The aim of this part of the work was to locate the biaxial strain in the (111) plane for which the minimum direct gap of AlF3 (ReO3 type) equals 8.45 eV within a tolerance of 0.01 eV. The calculations were carried out with PBEsol in VASP. Since runs are possible only at -0.75, 0, +0.75 and +1.5 %, the answer is restricted to these values.

The search started from 0 %, which gives a value of 8.42 eV. As this falls short of the target and the direction of the dependence was not yet known, we made a second run at +0.75 % and obtained 8.29 eV.

As the last step went in the wrong direction, we turned to the other side and calculated at −0.75 %, which gives 8.45 eV. This is close enough to the target of 8.45 eV to fall within the tolerance, which ended the search.